Among 13 crystals that contain iron, I searched for the one whose net spin moment per atom is 0.440 μB, with a tolerance of 0.060 μB. I calculated the net spin moment per atom for each candidate in turn using r2SCAN in VASP. For the geometry of each crystal I used structures relaxed earlier with PBEsol.

I started from earlier calculations of the density of states near the Fermi level, which I collected for all candidates in this table:

```
candidate           DOS within 0.2 eV of the Fermi level (states/eV per atom)
FeCoNiCu (Pmm2)                                                         0.657
FeNi3Pt4 (P4mm)                                                         0.904
ZnFe3C (Pm-3m)                                                          0.752
FeNiPt2 (P-6m2)                                                         0.712
Ca2FeCuO4 (P4/mmm)                                                      0.129
LaYFe2O6 (I-42m)                                                        0.343
MnFeNiPt (P3m1)                                                         0.479
ScTi2FeO6 (R3)                                                          0.230
Mn2Fe2Co (C2/m)                                                         0.866
Fe2CoPt (Cmcm)                                                          0.619
Fe3Co3PtW (P-4m2)                                                       0.630
SrFeSiO2 (P4/mmm)                                                       0.355
FeCoCu (P3m1)                                                           0.998
```

Earlier results for crystals that contain iron show that those with a higher density of states near the Fermi level mostly have a larger net spin moment per atom. I used this to guide my choice.

The first candidate I calculated was Mn2Fe2Co, and its net spin moment per atom came out as 1.975 μB. Since the result was above the target, I moved to a lower density of states near the Fermi level and tried Ca2FeCuO4 (0.129 states/eV per atom), which gave 0.455 μB. So this is the crystal I was searching for, and I stopped at this point.